Among 17 crystals that contain aluminium, a maximum atomic spin moment of 4.40 μB, within 0.20 μB, is sought. Each candidate is calculated in turn with PBE+U in VASP.

For each candidate, the volume per atom from earlier calculations is:

```
candidate,structure,volume per atom (Å³)
GdAl3Ni2,P6/mmm,16.1
Mg4AlFeO7,P6_3/mmc,11.3
Eu2Al3Cd6,R-3c,24.1
Eu5Al2Sb6,Pbam,32.4
Eu5Al2Ru3,I2_13,25.5
ZnAl2Fe2O7,C2/c,12.7
Eu2Al9Ir3,Cmcm,17.6
GdAlFe4,P6/mmm,15.1
Ca2Al3NiO8,P2_1,13.4
VAl2Co3O8,R-3m,10.2
SrCrAlO4,C2,15.1
EuAl3Ru,P4/mmm,18.8
EuAlClF4,Pmmn,15.7
Ba2EuAl3Ga2,P6_3/mmc,27.6
K2AlCoF7,Imma,14.2
GdAlPb,Cmcm,25.8
GdAlAu2,Pnma,20.5
```

Within crystals that contain aluminium, earlier results show volume per atom and maximum atomic spin moment mostly rising together, a larger volume per atom with a larger maximum atomic spin moment. This guides the search. GdAlFe4 is calculated first and gives 7.07 μB. Too high. Next is a crystal with a smaller volume per atom: VAl2Co3O8, at 10.2 Å³. It gives 2.71 μB. Following a linear estimate, the target should lie at a volume per atom of about 12.1 Å³. No remaining crystal is closer to this than ZnAl2Fe2O7, at 12.7 Å³. Its result is 4.26 μB. This meets the target within the tolerance, so the search ends here with this crystal.